Searching crystals of two elements for a target density

Target: density of 8.09 g/cm³ ± 0.30 g/cm³ among 13 crystals of two elements. Candidates are calculated one by one with PBE+SOC in VASP 6.6.1.

The mean atomic mass is already known for every candidate:

| candidate | structure | mean atomic mass (u) |
|---|---|---|
| HgS | zinc blende | 116.33 |
| InSb | zinc blende | 118.29 |
| PbS | zinc blende | 119.63 |
| TiPd | P4/mmm | 77.14 |
| KBr | rock salt | 59.50 |
| PbO2 | fluorite | 79.73 |
| PtAs | zinc blende | 135.00 |
| RbIr | CsCl type | 138.84 |
| NbP | zinc blende | 61.94 |
| InAs | rock salt | 94.87 |
| PdB2 | P6/mmm | 42.68 |
| RbCl | rock salt | 60.46 |
| HgTe | rock salt | 164.09 |

In earlier results for crystals of two elements, mean atomic mass and density mostly rise together: a higher mean atomic mass goes with a higher density. The next candidate is chosen on that basis.

Starting with PdB2: 7.40 g/cm³. To bring the value up, KBr is chosen for its higher mean atomic mass (59.50 u). Result: 2.62 g/cm³. The result for KBr moved away from the target, against the rule of thumb. Mean atomic mass is not all that counts. The search continues. To bring the value up, RbIr is chosen for its higher mean atomic mass (138.84 u). Result: 7.94 g/cm³. That is within the tolerance around the target of 8.09 g/cm³, so this crystal is the answer. The search took three runs.